Here we search for the biaxial strain in its plane that brings the mean nearest-neighbour distance of Sb2TeSe2 (single layer) to 2.905 Å within 0.002 Å, using PBEsol in Quantum ESPRESSO. Our choice is restricted to -1.5, 0, +1.5 and +3 %, because these are the only settings at which a run can be done.

The starting run at 0 % comes out at 2.893 Å.

The current value is too low, and since stretching a crystal usually moves its atoms apart, we choose +1.5 % for the next run. It yields 2.906 Å.

This is close enough to 2.905 Å, so the search is complete after two runs.

By interpolation, the setting for exactly 2.905 Å is about +1.38 %.